## Finding the strain along [11-20] under uniaxial stress at which Al2GaInO6 (R3) has the required transverse strain

For Al2GaInO6 (R3), the strain along [11-20] under uniaxial stress that gives a transverse strain of -0.783 %, within 0.090 %, is sought here with MACE-MPA-0 in MACE. Calculations can be carried out only at the following settings: -3, -1.5, +1.5 and +3 %.

Starting at -1.5 %, the result is 0.469 %.

So far the result is too high, and a crystal that is stretched in one direction usually shrinks across it. This points to +1.5 % as the next setting, which yields -0.429 %.

From a linear estimate through the last two runs, the target lies near +2.7 %. The run at +3 %, the closest available, gives -0.819 %.

That result lies within the tolerance, so the search stops here after three runs.